# Screening crystals that contain aluminium for a target c-axis Drude plasma energy

This section follows a search through 15 crystals that contain aluminium for a c-axis Drude plasma energy of 4.8 eV, with a tolerance of 0.2 eV, where each candidate was calculated in turn with r2SCAN in the unnamed plane-wave code. The geometries were taken from an earlier relaxation with PBEsol.

Earlier calculations give the Fermi velocity of every candidate, and these values are collected in the following table.

| candidate | mean Fermi velocity (×10⁵ m/s) |
|---|---|
| NbAl (I4_1/amd) | 4.77 |
| Ti2AlCu (I4/mmm) | 3.33 |
| AlNiCu (I4mm) | 6.78 |
| Al2CuIr (P4/mmm) | 7.29 |
| Ti2AlPt (I4/mmm) | 3.59 |
| Al2CuPt (P4/mmm) | 10.71 |
| TiAlRhIr (P4mm) | 3.29 |
| NbAlPC (P3m1) | 5.54 |
| AlNiPt (I4mm) | 5.48 |
| TiAlCoPt (P4mm) | 3.22 |
| AlCuAg2 (P3m1) | 9.07 |
| TiAlNiRh (P4mm) | 3.31 |
| NbAlCN (P3m1) | 2.29 |
| TiAlCuRh (P4mm) | 3.46 |
| NbAlRu2 (P4/mmm) | 4.79 |

The choice of candidates was guided by a trend seen earlier for crystals that contain aluminium: where the Fermi velocity is higher, the c-axis Drude plasma energy is mostly higher as well.

Al2CuIr is taken first, and its c-axis Drude plasma energy comes to 5.1 eV. The value is too high, which points to a crystal with a lower Fermi velocity, and AlNiCu, whose Fermi velocity is 6.78 ×10⁵ m/s, yields 7.0 eV. With AlNiCu, the value moves away from the target rather than toward it, so the Fermi velocity cannot be the whole story. The search therefore continues. Since the result lies above the target, the next candidate has a lower Fermi velocity. It is TiAlCuRh, at 3.46 ×10⁵ m/s, and it gives 4.4 eV. A straight line through the last two results puts the target at a Fermi velocity of about 3.97 ×10⁵ m/s. Of the candidates left, Ti2AlPt comes nearest, at 3.59 ×10⁵ m/s, and it gives 4.8 eV. That matches 4.8 eV within the tolerance, so this crystal is the one being looked for.